The mean nearest-neighbour distance of Ni3Ag2PdSn2 (Pm) as a function of biaxial strain in the (010) plane

We want to find the biaxial strain in the (010) plane at which Ni3Ag2PdSn2 (Pm) has a mean nearest-neighbour distance of 2.6892 Å, to within 0.0010 Å. The calculations use PBE in VASP. In this set of calculations, runs are possible at -0.75, 0, +0.75 and +1.5 % and nowhere in between.

At 0 %, the first result is 2.6798 Å.

The current value is too low. From physics, stretching a crystal usually moves its atoms apart, so the search moves on to +0.75 %. The result is 2.6888 Å.

With 2.6888 Å at +0.75 %, we have reached the target of 2.6892 Å after two runs.